Here we search for the biaxial strain in the (0001) plane that gives SiO2 (P3_121) a density of 2.491 g/cm³, within 0.007 g/cm³, using PBE in VASP. The choice is limited to -0.75, 0, +0.75 and +1.5 %, the only settings at which runs can be made.

A first run at 0 % gives 2.476 g/cm³. Because stretching a crystal usually lowers its density, a value that is too low points to -0.75 %. That run gives 2.511 g/cm³. The target 2.491 g/cm³ falls between the results of the neighbouring settings -0.75 % and 0 %. Both are outside the tolerance, so no setting succeeds. The nearest is 0 % with 2.476 g/cm³, and a line through both results crosses the target at roughly -0.32 %.